**How the pressure can be chosen to give Ga3Pt5 (Cmmm) a set lattice parameter a**

We now ask at which pressure the lattice parameter a of Ga3Pt5 (Cmmm) reaches 7.55 Å, to within 0.01 Å, and we answer this with calculations using PBE in Quantum ESPRESSO. Here the choice is limited: a run can be performed at 0, 5, 10 and 15 GPa, and at no other setting.

Starting at 15 GPa, we obtain 7.37 Å.
So far the result is too low. Physics tells us that pressure usually shortens the lattice parameters, and following that hint we move to 10 GPa, where the value comes out at 7.43 Å.
A straight line through the last two runs reaches the target at about 0.0 GPa. The nearest available setting is 0 GPa, which gives 7.55 Å.
That falls within the tolerance, so no further runs are needed, and the search is complete after three runs.